This section determines, by PBEsol calculations in VASP, the biaxial strain in the (001) plane that brings the in-plane stress of K3TeF (Pm-3m) to 1.039 GPa with a tolerance of 0.100 GPa. Only the settings -2.4, -1.2, +1.2 and +2.4 % are available for these runs.

The first run, at +1.2 %, gives 0.581 GPa.
The value so far is too low. Since more stretching needs more tensile stress, the next setting lies on the side this indicates, and +2.4 % gives 1.086 GPa.
The target is reached to within tolerance, and the search ends.